**Selecting from crystals of space group Amm2 that contain oxygen by mean nearest-neighbour distance**

Using PW91 in SIESTA, we calculate the mean nearest-neighbour distance of 10 crystals of space group Amm2 that contain oxygen one after the other until one reaches 2.0739 Å within 0.0070 Å. Each candidate comes with a known mean atomic mass, listed here.

| candidate | mean atomic mass (u) |
|---|---|
| BaTiO3 | 46.64 |
| CaTi2PbSO5 | 45.51 |
| Mg3ZnO4 | 25.29 |
| HfTiPb2O6 | 73.68 |
| NaNbO3 | 32.78 |
| TaNbV2O10 | 38.27 |
| Ba2HfTiO6 | 59.70 |
| Ca2Ti2SO5 | 28.79 |
| YTaPb2O6 | 78.03 |
| LiNbO3 | 29.57 |

Among crystals of space group Amm2 that contain oxygen, a higher mean atomic mass mostly goes with a larger mean nearest-neighbour distance, as earlier results show. The search uses this relation to choose its candidates.

We begin with HfTiPb2O6, which gives 2.0624 Å. Since the result falls short of the target, the next candidate has a higher mean atomic mass. We take YTaPb2O6 (78.03 u) and find 2.0786 Å. With this crystal the search reaches its goal. It takes two runs in all.